### Volume per atom of AlInP2 (P-4m2) as a function of share of P replaced by As

We seek the share of P replaced by As at which AlInP2 (P-4m2) has a volume per atom of 25.506 Å³, to within 0.100 Å³. The volume per atom is calculated with PBE using the unnamed code. Consider only 0, 25, 50, 75 and 100 %, since runs at any other setting are not possible here.

The run at 25 % returns 24.116 Å³. Too low. To learn which way to move, a second run follows at 0 %, giving 23.445 Å³. From the last two runs, a linear estimate gives 77 %. The run at the nearest setting, 75 %, yields 25.545 Å³. This meets the target of 25.506 Å³ within the tolerance. The search ends after three runs.